Using LDA in VASP 6.6.1, we calculate the elastic constant C11 of 8 crystals that contain tellurium, one at a time, until we find one at 19.7 GPa within 1.0 GPa.

Earlier calculations give us a starting point: the volume per atom of each candidate, shown in the table below.

```
candidate     structure  volume per atom (Å³)
Cs2Te      antifluorite                53.691
CdHgTeSe           P3m1                30.576
K2Te       antifluorite                41.716
Rb2Te      antifluorite                47.266
Li2Te      antifluorite                21.557
Na2Te      antifluorite                29.963
RbYTe2             R-3m                34.695
Na2Mg3Te4         P-43m                32.200
```

For crystals that contain tellurium, earlier results point to an opposite trend: a larger volume per atom mostly means a lower elastic constant C11. That trend guides our choice.

Starting with Na2Mg3Te4, we find an elastic constant C11 of 41.9 GPa. The value lies above the target, so we turn to Rb2Te, whose volume per atom of 47.266 Å³ is larger. It comes out at 23.3 GPa. Joining the last two results with a straight line points to a volume per atom of about 50.182 Å³. Among the remaining crystals, Cs2Te is closest with 53.691 Å³. It yields 19.5 GPa. This is the crystal we were looking for.